The question is which of the 11 crystals of space group P-6m2 that contain cobalt reaches a mean nearest-neighbour distance of 2.462 Å within 0.020 Å. Each candidate gets its own calculation with SevenNet-l3i5 in SevenNet 0.13.0. The candidates and their known mean atomic mass are as follows:

| candidate | mean atomic mass (u) |
|---|---|
| Co5Cu3 | 60.66 |
| Fe3Co4Ni | 57.74 |
| FeCo7 | 58.55 |
| Sc2Co2N3Cl3 | 35.61 |
| Co2Pd | 74.76 |
| InCo4Ge | 70.53 |
| Al2Co3Ir3 | 100.93 |
| AlCo6Mo | 59.57 |
| Al2Co3Rh3 | 67.44 |
| Co6NiPt | 75.92 |
| Sc2CoSiN4 | 29.12 |

In crystals of space group P-6m2 that contain cobalt, mean atomic mass and mean nearest-neighbour distance mostly rise together, according to earlier results. So a higher mean atomic mass points to a larger mean nearest-neighbour distance. This guides the choice.

The first calculation, for Al2Co3Ir3, gives 2.579 Å. That is too high. The next candidate has a lower mean atomic mass. It is Co6NiPt, at 75.92 u, and it gives 2.501 Å. Joining the last two results with a straight line gives a target mean atomic mass of about 63.42 u. Next is Co5Cu3, the closest left at 60.66 u. It gives 2.478 Å. This crystal is the one sought. No further candidates need checking.